This section describes a search for the biaxial strain in the (100) plane at which the calculated band gap of ZrSiO4 (I4_1/amd) equals 5.151 eV within 0.008 eV. All runs used SCAN as implemented in VASP. The crystal structures had previously been relaxed with r2SCAN. Runs are available at 0, +0.5, +1 and +1.5 % and at no other settings.

A calculation at 0 % gives a value of 5.219 eV. Since the first run was made at an extreme setting and the value obtained was too high, the remaining settings all lie on one side. Of these, +1 % is the next, and it gives 5.136 eV. The target therefore lies between the results at 0 % and +1 %, so +0.5 %, which lies between them, was tried next. It gives 5.177 eV. Settings +0.5 % and +1 % are adjacent among those available, and the target of 5.151 eV lies between their results, yet neither result falls within the tolerance. The closer of the two is +1 %, with 5.136 eV. A linear interpolation between the two results reaches the target at about +0.82 %.